We wish to identify which of 12 crystals that contain arsenic comes within 0.09 eV of a band gap of 3.07 eV. Each candidate is calculated separately in the unnamed code with PBE+D3(BJ). Before we begin, it is helpful to see the volume per atom of each candidate. The values in the table come from earlier calculations.

| candidate | structure | volume per atom (Å³) |
|---|---|---|
| Na2AgAsF6 | Fm-3m | 16.89 |
| BAs | zinc blende | 13.51 |
| PtAs2 | Pa-3 | 17.92 |
| InAs4 | P4/mmm | 23.95 |
| Na2AgAsF6 | I4mm | 17.22 |
| In3As | P4/mmm | 24.37 |
| In3As | P4mm | 24.37 |
| LaRuAsO | P4/nmm | 17.75 |
| BaMgAsF | P4/nmm | 22.71 |
| RbAs8 | P-3m1 | 35.59 |
| AsPH8C4S2O | P-1 | 11.34 |
| NbAs | I4_1md | 17.09 |

To choose among the candidates, we can draw on earlier results for crystals that contain arsenic. In these, crystals with a larger volume per atom mostly have a smaller band gap.

1. Our starting candidate is Na2AgAsF6 (I4mm), whose band gap is found to be 2.37 eV.
2. The result lies below the target. We therefore turn to BAs, which has a smaller volume per atom of 13.51 Å³, and obtain 1.18 eV.
3. Contrary to the rule of thumb, BAs moves the result away from the target. We should keep in mind that other factors besides the volume per atom play a part. Since the value is too low, the next candidate should have a smaller volume per atom. We take AsPH8C4S2O (11.34 Å³) and find 3.02 eV.

This is the crystal we were looking for, and the search ends here after three runs.